**Search over biaxial strain in the (0001) plane for a target volume per atom in LiRuN (P6_3mc)**

We have been determining, by calculation with PBEsol in Quantum ESPRESSO 7.5, which biaxial strain in the (0001) plane gives LiRuN (P6_3mc) a volume per atom of 12.47 Å³ to within 0.01 Å³. Our runs are restricted to 0, +0.8, +1.6 and +2.4 %, which means any answer must come from among these points.

We began at 0 % and obtained 12.37 Å³. The value obtained so far was too low, and since stretching a crystal usually gives it more volume, the search moved to +1.6 %, which gave 12.57 Å³. Following a straight line through the previous two results, we expected to meet the target at about +0.80 %. The closest available setting, +0.8 %, gave 12.47 Å³. This brought the search to an end after three runs: the setting +0.8 % gives 12.47 Å³, as close to 12.47 Å³ as required.